**Tuning the volume per atom of La3Re2O10 (C2/m) by biaxial strain in the (001) plane**

Calculations with SevenNet-l3i5, performed in SevenNet, are used to determine the biaxial strain in the (001) plane at which the volume per atom of La3Re2O10 (C2/m) equals 13.550 Å³ to within 0.008 Å³. Calculations are available only at the following settings: -2.25, -1.5, -0.75 and 0 %.

The initial setting is 0 %. This gives 13.702 Å³. So far the value is too high. It is known that stretching a crystal usually gives it more volume. The search therefore moves to -0.75 %, and the result is 13.654 Å³.

The last two results, joined by a straight line, point to about -2.37 %. Calculation at the nearest available setting, -2.25 %, returns 13.552 Å³. This is within the tolerance around the target, and no further runs are needed. The search required three runs in total.